In this section I look for the strain along [1-100] under uniaxial stress that brings the minimum direct gap of BN (P6_3/mmc) to 3.402 eV, within 0.005 eV, with calculations done in SIESTA 5.4.2 at the LDA level. These calculations start from crystal structures which had been relaxed with rVV10 beforehand. Only the settings -1.5, -0.75, 0, +0.75 and +1.5 % were available for the runs.

A first run was made at -0.75 % and gave 3.436 eV.

As the value so far is too high and one run gives no direction, a second calculation at 0 % was carried out, with the result 3.414 eV.

A linear estimate from the last two runs puts the target near +0.41 %, so I chose the nearest available setting, +0.75 %, where the result is 3.389 eV.

Neither 0 % nor +0.75 % meets the tolerance, although the target of 3.402 eV lies between their results and the two settings are neighbours. The closest result is 3.414 eV, from 0 %. Drawing a straight line between both results gives about +0.36 % for the target.